Candidates from crystals that contain lanthanum with a required formation energy

This search goes through 12 crystals that contain lanthanum to find one with a formation energy of -2.002 eV/atom within 0.070 eV/atom. The calculations use HSE06 in VASP, one crystal at a time.

The following table lists the candidates together with their known mean atomic mass.

```
candidate         structure  mean atomic mass (u)
LaYAl2O6              P-3m1                    38
La2MgTiO6               R-3                    45
LaGaAu2O4              C2/m                    83
LaAlAu2O4              C2/m                    78
LaAlSe3                R-3c                    81
LaAl2BiO6             P-3m1                    50
LaScAl2O6             P-3m1                    33
LaLuAl2O6             P-3m1                    46
LaGaO3                 R-3c                    51
LaAlO3     cubic perovskite                    43
LaYSi2O7               C2/m                    36
LaAuO2                 Pnnm                    92
```

The choice of candidates is guided by earlier results for crystals that contain lanthanum, in which a higher mean atomic mass mostly came with a higher formation energy.

A first calculation, for La2MgTiO6, yields -3.453 eV/atom. This is too low, so a crystal with a higher mean atomic mass is next: LaAlSe3, whose mean atomic mass is 81 u. It gives -1.511 eV/atom. A straight line through the last two results places the target at a mean atomic mass of about 72 u. The closest remaining candidate is LaAlAu2O4 (78 u), which gives -1.955 eV/atom. Since this is within the tolerance of the target, no further crystals need to be examined.